## Matching a required effective electron mass within a set of crystals that contain nitrogen

From 13 crystals that contain nitrogen, a crystal is to be identified whose effective electron mass is 1.4 mₑ, within 0.1 mₑ. The effective electron mass is obtained one candidate at a time from PBEsol calculations in VASP 6.6.1.

The table below lists the band gap of each candidate, as obtained in earlier calculations.

```
candidate     structure  band gap (eV)
YSc2InN4           Pmmm          0.606
ZrSi2GeN4O2          P1          3.321
LuSc2InN4          P2/m          0.602
YGa4N5             R-3m          0.622
Si4GeSnN8            P1          2.743
Zr2CN4            P-3m1          2.017
Ga7As2P3N2           Cm          0.432
Ca3BN3           P4/mmm          0.476
KLi3H8N4            I-4          2.235
Ge2PN3             P2_1          0.675
GaB3SbN3            R3m          2.853
YGa3N4             Amm2          0.976
Y3AlGa2In2N8       C222          0.850
```

Since earlier results for crystals that contain nitrogen show that a larger band gap mostly accompanies a larger effective electron mass, this relation serves as a guide in choosing among the candidates.

Starting with Ga7As2P3N2, the calculated effective electron mass is 0.1 mₑ. The value is too low. Taking ZrSi2GeN4O2 next, whose band gap is 3.321 eV and thus larger, gives 1.4 mₑ. This crystal is therefore the one sought, and the search ends.